For MgTe (rock salt), the volume per atom depends on the strain along [111] under uniaxial stress. The aim is a volume per atom of 26.03 Å³, within 0.03 Å³. We calculate it with r2SCAN+D3(BJ)+SOC in the unnamed plane-wave code. The choice of setting is limited. A run can be made at -2, -1, 0, +1 and +2 % only.

The first run, at 0 %, gives 25.75 Å³. The current value is too low. We recall that stretching a crystal usually gives it more volume. This points to +1 % as the next setting, and the calculation gives 25.90 Å³. A linear estimate from the last two results points to about +1.9 %. We take the closest setting, +2 %, and obtain 26.04 Å³. This lies within the tolerance of the target, so the search ends.